### A search over crystals of space group P3m1 for a given minimum direct gap

The task is to find, among 12 crystals of space group P3m1, a crystal with a minimum direct gap of 3.6 eV, within 0.1 eV. Candidates are calculated one after another with PBEsol in the unnamed code. For each candidate, the formation energy has already been calculated. These values are collected in the following table.

| candidate | formation energy (eV/atom) |
|---|---|
| Mg3TeSeS | -1.116 |
| YGaP2 | -0.563 |
| LaY2ScO6 | -3.484 |
| Mg2AsI | -0.643 |
| AlGaIn4N6 | -0.259 |
| Zn6Se5S | -0.685 |
| MgCdO2 | -1.796 |
| Al6SbAs4P | -0.375 |
| LaSc3O6 | -3.410 |
| Al6AsP5 | -0.551 |
| NaLiS2 | -0.877 |
| CaTiN2 | -1.267 |

In earlier results for crystals of space group P3m1, the formation energy and the minimum direct gap mostly move in opposite directions: a higher formation energy goes with a smaller minimum direct gap. This is used to select the next candidate.

For YGaP2, taken first, the result is 1.1 eV. The result falls short of the target. The next candidate therefore has a lower formation energy: LaSc3O6 (-3.410 eV/atom), which gives 3.6 eV. With this value the target of 3.6 eV is met within the tolerance, and this crystal is taken as the one sought.